The task is to find, among 8 films that contain oxygen, a crystal with an ionisation energy of 7.28 eV. The tolerance is 0.05 eV. The calculations use SCAN+rVV10 in VASP 6.6.1, one candidate at a time. The crystal structures had been relaxed beforehand with a different method, HSE06.

The band gap of every candidate is known from earlier calculations. It is shown below.

```
candidate         crystal structure    film  band gap (eV)
Bi2SeO6(110)                   Ccce   5.3 Å           3.38
GeO2(101)                  P4_12_12   4.1 Å           4.14
CaSnO3(11-20)                   R-3  11.0 Å           2.85
TaGaO4(001)                    P2/c   9.9 Å           3.37
Ca2PtO4(100)                   Pbam   8.6 Å           0.49
ZnGeO3(001)                    Pnma  10.0 Å           1.89
LaBiO4(001)                    C2/c  10.3 Å           1.22
Sr2ScBiO6(11-20)                R-3  11.6 Å           1.78
```

For films that contain oxygen, earlier results link band gap and ionisation energy. When the band gap is larger, the ionisation energy is mostly higher as well. This guides the search.

1. First, Ca2PtO4(100) is calculated. Its ionisation energy is 4.37 eV.
2. This result is too low. A crystal with a larger band gap is tried next. That is TaGaO4(001), with a band gap of 3.37 eV. It gives 7.29 eV.

The value meets the target of 7.28 eV. The search ends with this crystal.